Out of 11 crystals of three elements, which has a mean nearest-neighbour distance of 2.2458 Å, within 0.0300 Å? I computed candidates one after another with PBE in Quantum ESPRESSO.

The table gives the mean atomic mass, known beforehand for all candidates.

| candidate | structure | mean atomic mass (u) |
|---|---|---|
| Ni2Cu3Ag3 | P-6m2 | 78.95 |
| Al6As2C3 | R-3m | 31.62 |
| Sc4GaN5 | R-3m | 31.96 |
| NbMo3N4 | P-6m2 | 54.60 |
| Ga5As4P | R3m | 67.93 |
| Pb3SeS2 | Imm2 | 127.45 |
| K3BrO | Pm-3m | 42.64 |
| Rb4Br3Cl | Pm-3m | 77.13 |
| Zr3NbC4 | R-3m | 51.83 |
| LaRu2As2 | I4/mmm | 98.18 |
| In2BP3 | I-4m2 | 55.56 |

Among crystals of three elements, those with a higher mean atomic mass have mostly had a larger mean nearest-neighbour distance in earlier results. That guides which candidate to try.

Starting with In2BP3: 2.3288 Å.

Too high. A lower mean atomic mass should help, so Zr3NbC4 (51.83 u) comes next and yields 2.3106 Å.

Since the value is too high, the next candidate is K3BrO, whose mean atomic mass is lower (42.64 u). Result: 2.8534 Å.

K3BrO breaks the rule of thumb and moves away from the target. The mean atomic mass isn't everything. Since the value is too high, the next candidate is Al6As2C3, whose mean atomic mass is lower (31.62 u). Result: 2.1314 Å.

Joining the last two results by a straight line, the target falls at a mean atomic mass of about 33.37 u. Next is Sc4GaN5, at 31.96 u: 2.2271 Å.

That is the one, so no further candidates need to be checked.